## Target strain normal to the plane of WMo (Cmme): scan over biaxial strain in the (010) plane

This search looked for the biaxial strain in the (010) plane at which WMo (Cmme) had a strain normal to the plane of -0.8 %, within 0.2 %. All runs used EAM in LAMMPS. The available settings were -2, -1, +1 and +2 %, and no runs were made at other values.

The first run, at +2 %, gave -1.7 %. Because a crystal that is stretched in a plane usually gets thinner across it, a value that was too low pointed towards +1 %. The run at +1 % gave -0.8 %. This met the requirement, and no further runs were made.